# A target minimum direct gap among crystals of space group I-4

Which of 14 crystals of space group I-4 has a minimum direct gap of 1.682 eV, within 0.100 eV? We calculate the minimum direct gap with AM05 in Quantum ESPRESSO, one candidate after another. A relaxation with r2SCAN provides the crystal structures used here. The table below lists the known mean atomic mass of every candidate.

\begin{tabular}{lr}
\hline
candidate & mean atomic mass (u) \\
\hline
CdAgAuSiS4 & 71.70 \\
HfGe2SnO8 & 47.54 \\
ZrHfGe2O8 & 45.25 \\
Si9C & 26.48 \\
NaAuRe2O8 & 60.03 \\
Hf2NbGaO8 & 53.97 \\
CdCuAgSiS4 & 55.02 \\
HfTiGe2O8 & 41.63 \\
Sc2CdTe4 & 101.82 \\
Sc2CdS4 & 47.22 \\
Hf2NbAlO8 & 50.41 \\
LiCdAgSiS4 & 47.94 \\
CuAuRe2O8 & 63.41 \\
In2HgTe4 & 134.38 \\
\hline
\end{tabular}

Among crystals of space group I-4, a higher mean atomic mass mostly goes with a smaller minimum direct gap, according to earlier results. The search uses this to pick the next candidate.

1. We calculate ZrHfGe2O8 first and obtain 4.177 eV.
2. To bring the result down, we take a crystal with a higher mean atomic mass, namely Sc2CdTe4 at 101.82 u. Its result is 1.683 eV.

The result matches the target within the tolerance, which identifies this crystal as the one sought.